For WMoSi4 (Cmmm), we look for the biaxial strain in the (100) plane that brings the density to 7.765 g/cm³, to within 0.040 g/cm³, using PET-OMAD-S calculations in UPET. Runs can be done only at -3, -1.5, 0, +1.5 and +3 %, and at no other settings.

The search opens with a run at 0 %. The result is 8.145 g/cm³. So far the result is too high, and stretching a crystal usually lowers its density. That points to +3 %, and the run there gives 7.766 g/cm³. That falls within tolerance, which finishes the search in two runs.